## Finding the biaxial strain in the (010) plane that gives W2MoO9 (Cmmm) a chosen mean nearest-neighbour distance

The task is to find the biaxial strain in the (010) plane that brings the mean nearest-neighbour distance of W2MoO9 (Cmmm) to 1.9442 Å, within 0.0010 Å. Each run is a PET-OMat-S calculation in UPET. Runs are available only at 0, +1, +2 and +3 %.

We begin at 0 %. The result is 1.9196 Å. At this point the value is too low. A known fact helps here: stretching a crystal usually moves its atoms apart. It points the search toward +1 %. The value for +1 % is 1.9287 Å. A linear estimate from the last two runs points to about +2.7 %. The closest setting we can use is +3 %. The result there is 1.9442 Å. This meets the target within the tolerance. The search took three runs.